Searching crystals of two elements for a target density

Among 14 crystals of two elements, which one has a density of 9.6 g/cm³, to within 0.2 g/cm³? Each candidate is calculated in turn with BLYP+D3(BJ), using the unnamed plane-wave code.

For every candidate, the mean atomic mass is already known and is given in the following table.

```
candidate	structure	mean atomic mass (u)
VH	rock salt	25.98
BaS	rock salt	84.70
BaO2	I4/mmm	56.44
YSe	rock salt	83.94
TlS	CsCl type	118.22
ZnPt3	Cu3Au type	162.66
GaN	wurtzite	41.87
Al2O3	R-3c	20.39
MgO	P6_3/mmc	20.15
TiNi	CsCl type	53.28
GeAs	I4mm	73.78
SnAs	rock salt	96.82
LuH2	fluorite	59.00
ZnO	wurtzite	40.69
```

In earlier results for crystals of two elements, crystals with a higher mean atomic mass have usually had a higher density. The search makes use of this trend.

1. First, VH is calculated, giving a density of 6.0 g/cm³.
2. This is too low, so the next candidate should have a higher mean atomic mass: LuH2, with 59.00 u. It gives 9.7 g/cm³.

That matches the target of 9.6 g/cm³ within the tolerance, and the search is complete after two runs.